So for Lu (hcp), we're looking for the pressure where the c-axis Drude plasma energy comes out at 5.31 eV, within 0.06 eV. The runs are r2SCAN, done in the unnamed code. The choices are 0, 2, 4 and 8 GPa. Those are the only settings we can run.

We start at 2 GPa. That gives 5.48 eV.

That's too high. One run doesn't tell us which way to go. So we try 0 GPa next. It gives 5.19 eV.

So the search ends without a match. The target is 5.31 eV. It sits between 0 GPa and 2 GPa. There is no setting between those two. The best we have is 0 GPa, which gives 5.19 eV. A linear estimate puts the target at about 0.8 GPa.